Which of 11 crystals that contain indium had a minimum direct gap of 1.743 eV, to within 0.080 eV, was determined by calculating one candidate at a time with r2SCAN in VASP 6.6.1.

The mean nearest-neighbour distance of each candidate was known from earlier calculations and is listed in the table below.

| candidate | structure | mean nearest-neighbour distance (Å) |
|---|---|---|
| Na2InH4IO4 | P4/nmm | 1.444 |
| Ga3In2As5 | Cm | 2.491 |
| Al2GaIn5Te8 | C2 | 2.773 |
| In3SbP2 | I-4m2 | 2.621 |
| ScGaIn4N6 | Cm | 2.060 |
| GaInN2 | Pmn2_1 | 1.995 |
| Al4GaInAs6 | C222 | 2.473 |
| Ga3InO6 | Cm | 1.881 |
| Sc3InN4 | R-3m | 2.263 |
| Ba4Y2ScInSe10 | Cm | 2.825 |
| GaInO3 | P6_3/mmc | 1.992 |

Among crystals that contain indium, a larger mean nearest-neighbour distance had mostly gone with a smaller minimum direct gap in earlier results, and the candidates were chosen accordingly.

Calculation began with Sc3InN4, whose minimum direct gap came out at 2.034 eV.

Since the value was above the target, the search moved to a larger mean nearest-neighbour distance with Al4GaInAs6, at 2.473 Å, which gave 1.715 eV.

The result matched the target of 1.743 eV within the tolerance, so this crystal was the one sought.